This search looked for the biaxial strain in the (001) plane at which ZrTiO4 (I-4m2) had a minimum direct gap of 4.437 eV, within 0.010 eV. All runs used GLLB-SC in GPAW 26.7.0. All structures used here had first been relaxed with PBE. Runs could be carried out only at 0, +1.5, +3 and +4.5 %.

A first run was made at 0 %. It gave 4.547 eV. The opening run sat at one end of the range of settings, and its result was too high. That left settings on one side only, and the run at +3 % that followed gave 4.359 eV. Drawing a straight line through the last two results gave about +1.8 % for the target. The run at +1.5 %, the nearest possible setting, gave 4.440 eV. That result was close enough to 4.437 eV, so the search stopped after three runs.

For reference, the runs described above are given below in the order in which they were performed.

| strain (%) | minimum direct gap (eV) |
|---|---|
| 0 | 4.547 |
| 3 | 4.359 |
| 1.5 | 4.440 |